## Which of the crystals of four elements has the desired formation energy

Which of 11 crystals of four elements has a formation energy of -1.58 eV/atom, within 0.08 eV/atom? To answer this, SevenNet-l3i5 calculations are run in SevenNet on one candidate after another. For all candidates the mean atomic mass is available in advance, as shown below.

\begin{tabular}{lrr}
\hline
candidate & structure & mean atomic mass (u) \\
\hline
SiGe2SnO8 & P1 & 35 \\
MgZrRuSn & F-43m & 84 \\
VMo2Si2N5 & R3m & 37 \\
AlIn3Bi2P2 & R3m & 106 \\
SiSnCO6 & P2 & 28 \\
HfTi2CN2 & I4mm & 52 \\
NbW4MoC6 & Cm & 83 \\
Hf2TaGeO8 & Pmm2 & 62 \\
SrAl2SnO6 & P4/mmm & 36 \\
Al4CoNi2Cu & Pmmm & 43 \\
AlGa2As2P & Imm2 & 58 \\
\hline
\end{tabular}

For crystals of four elements, it is known from earlier results that the mean atomic mass and the formation energy mostly rise together: those with a higher mean atomic mass tend to have a higher formation energy. This served as a guide in choosing.

Starting with VMo2Si2N5, the calculated formation energy is -0.47 eV/atom.

With the result too high, SiSnCO6 is chosen next for its lower mean atomic mass of 28 u. It gives -1.60 eV/atom.

The result agrees with the target of -1.58 eV/atom within the tolerance, and the search among the crystals ends here.